Which of 10 films with (11-20) faces that contain phosphorus has an ionisation energy of 5.508 eV, to within 0.030 eV? The ionisation energy is obtained candidate by candidate from PBE+D3 calculations in CP2K. The calculations start from structures that had already been relaxed with PBEsol.

Earlier calculations give the band gap of each candidate, as listed in the following table.

| candidate | crystal structure | film | band gap (eV) |
|---|---|---|---|
| AlInAsP(11-20) | P3m1 | 8.1 Å | 1.5 |
| GaIn4As2P3(11-20) | R3m | 8.3 Å | 1.2 |
| Al2PN(11-20) | R3m | 6.9 Å | 1.4 |
| Al2InP3(11-20) | P3m1 | 5.9 Å | 0.6 |
| Ba2Ag2BiP(11-20) | P-6m2 | 9.4 Å | 0.6 |
| Al4InP5(11-20) | R3m | 7.8 Å | 1.4 |
| Al2Ga3P5(11-20) | R3m | 3.9 Å | 2.0 |
| GaIn4As3P2(11-20) | R3m | 6.3 Å | 0.5 |
| Ga2In3As2P3(11-20) | R3m | 8.2 Å | 1.2 |
| MgGeAsP(11-20) | R3m | 4.0 Å | 1.3 |

Earlier results for films with (11-20) faces that contain phosphorus show that those with a larger band gap mostly have a higher ionisation energy. This trend guides the choice of candidates.

The initial calculation, for GaIn4As2P3(11-20), yields 5.099 eV. A result below the target calls for a crystal with a larger band gap. The next candidate, Al2PN(11-20) (1.4 eV), gives 5.297 eV. The last two results, taken on a straight line, point to a band gap of about 1.6 eV. The closest remaining crystal, AlInAsP(11-20) with 1.5 eV, gives 5.401 eV. The value lies below the target. The search therefore moves to Al2Ga3P5(11-20), with a larger band gap of 2.0 eV, and obtains 5.948 eV. The search ended without a match. The results so far and the rule that guided the search place the wanted crystal at a band gap between 1.5 eV and 2.0 eV, but none of the untried candidates lies in that range. The closest result was that of AlInAsP(11-20), at 5.401 eV.